This section determines the pressure at which CdI2 (CdI2 type) attains a volume per atom of 28.70 Å³, with a tolerance of 0.40 Å³. All runs use PBE+D3(BJ) in the unnamed plane-wave code. Calculations can be run only at the settings 0, 0.3, 0.7, 1.5, 3, 5, 7.5 and 10 GPa.

Starting at 0 GPa, we obtain 35.44 Å³.

The current value is too high. Since pressure lowers the volume per atom, the setting should move accordingly. The next run uses 0.7 GPa. Its value is 34.20 Å³.

By a linear estimate, the target lies at about 3.80 GPa. The closest setting we can use is 3 GPa, which gives 31.65 Å³.

The last two runs define a straight line. It meets the target at roughly 5.66 GPa, so the next run is at 5 GPa. The value is 30.20 Å³.

A straight line through the last two runs reaches the target at about 7.07 GPa. The nearest available setting is 7.5 GPa, and it gives 28.82 Å³.

The result falls within the tolerance around the target. The search is complete after five runs.

The runs discussed so far are summarised in the table below, in the sequence in which they were performed.

```
pressure (GPa)  volume per atom (Å³)
0                              35.44
0.7                            34.20
3                              31.65
5                              30.20
7.5                            28.82
```